# Determination of the share of Si replaced by Sn yielding a specified lattice parameter a for SiSeS (P1)

A lattice parameter a of 6.3245 Å, within 0.0300 Å, was sought for SiSeS (P1) by varying the share of Si replaced by Sn. All runs were performed with PBEsol in GPAW. Calculations can be performed only at the following settings: 0, 25, 50, 75 and 100 %.

The first run, at 25 %, gave 6.0560 Å. As the value was too low and the direction of change was not yet known, a second run was made at 75 %. It gave 6.3377 Å. The target of 6.3245 Å was thus met within the tolerance, and no further runs were made.